Screening crystals of three elements by minimum direct gap

Among 15 crystals of three elements, we look for one with a minimum direct gap of 1.289 eV, to within 0.100 eV. Candidates are calculated one after another with PBE in SIESTA. The structures used here come from an earlier relaxation with r2SCAN.

Known values of the mean atomic mass for the candidates are listed here.

| candidate | structure | mean atomic mass (u) |
|---|---|---|
| HfSiO4 | P2 | 45.10 |
| Zr3TiO8 | I4/mmm | 37.46 |
| RbMnBi | P4/nmm | 116.46 |
| WSnO4 | Pnna | 61.09 |
| La3LuO6 | Cm | 68.77 |
| BaZrO3 | I4/mcm | 55.31 |
| ZnCd5Te6 | P31m | 116.09 |
| LaTaO4 | P2_1/c | 63.98 |
| HfGe3O8 | Cmmm | 43.70 |
| Sc2GeTe4 | I-4m2 | 96.13 |
| GaAlN2 | P3m1 | 31.18 |
| LaAlO3 | R-3c | 42.78 |
| HfTiO4 | Pmma | 48.39 |
| BaFe2S4 | I4/m | 53.89 |
| InAg7O4 | R-3m | 77.83 |

Earlier results for crystals of three elements show that those with a higher mean atomic mass mostly have a smaller minimum direct gap. This guides the choice of the next candidate.

The calculation for ZnCd5Te6, the first candidate, gives 0.852 eV. This is too low, so the next candidate has a lower mean atomic mass: Sc2GeTe4, at 96.13 u. It gives 0.214 eV. For Sc2GeTe4, the result lies further from the target than before. This shows that the mean atomic mass does not determine everything. Since the value falls short of the target, the search moves to a lower mean atomic mass and takes InAg7O4 (77.83 u). Its result is 0.789 eV. A straight line through the last two points reaches the target at a mean atomic mass near 61.92 u. Closest among the rest is WSnO4, with 61.09 u, giving 1.239 eV. Its value matches the target of 1.289 eV within the tolerance, so this is the crystal we were looking for.